Goal: find the biaxial strain in the (001) plane that brings the mean nearest-neighbour distance of SiGeSn2 (P-4m2) to 2.6135 Å, give or take 0.0006 Å. Method: GFN1-xTB, code: tblite. Runs are possible only at -1, -0.5, 0, +0.5 and +1 %.

At 0 % the result is 2.6196 Å. Our last value was too high, and since stretching a crystal usually moves its atoms apart, we know where to look next. The run at −0.5 % gives 2.6166 Å. The linear estimate from the two latest results is about −1.02 %. At −1 %, the nearest available setting, the result is 2.6135 Å. That is close enough to 2.6135 Å to count, so the search ends after three runs.